We want to know at which share of P replaced by As the transverse speed of sound of LiZnP (half-Heusler) reaches 3.81 km/s, within 0.04 km/s. We answer this with PBEsol calculations in VASP 6.6.1. Runs are available at 0, 25, 50, 75 and 100 % and at no other settings.

The first run, at 25 %, gives 3.59 km/s. This is too low. With a single run we cannot tell which direction to move, so a second run is made at 50 %. It gives 3.37 km/s. The last step went the wrong way, so the next run is at 0 %, on the other side. It gives 3.83 km/s. This is within the tolerance, so the search is complete. An interpolation between the runs suggests that the value would be exactly 3.81 km/s at about 2.1 %.